The question is at which strain along [001] under uniaxial stress the mean nearest-neighbour distance of PaNa3F8 (I4/mmm) reaches 2.2518 Å, to within 0.0004 Å. Calculations with the unnamed plane-wave code at the PBEsol level are used to answer it. Calculations are, however, available only at -1.2, 0, +1.2 and +2.4 %, so the answer must be drawn from these settings alone.

The calculation at 0 % returns 2.2548 Å. -1.2 % is the setting taken next. The reasoning is straightforward: the value is at present too high, and stretching a crystal usually moves its atoms apart. At -1.2 % the calculation gives 2.2520 Å. As this is within the tolerance of the target, the search is complete, having required two runs in all.